**Finding the strain along [0001] under uniaxial stress that gives Al2GaB2N5 (R3m) a chosen density**

Our question: at what strain along [0001] under uniaxial stress does the density of Al2GaB2N5 (R3m) reach 4.03 g/cm³, within 0.01 g/cm³? We answer it with PBE calculations in Quantum ESPRESSO. The available settings are -3.6, -2.4, -1.2 and 0 %. No values in between can be computed here.

Our starting point is -3.6 %. There the value is 4.06 g/cm³.

We are too high at the moment. Recall that stretching a crystal usually lowers its density. This points us to -1.2 %, which gives 4.00 g/cm³.

Fit a straight line to the last two points. The target falls at roughly -2.4 %. So we run at -2.4 %, the nearest setting. We get 4.03 g/cm³.

This is close enough to the target of 4.03 g/cm³. We stop here.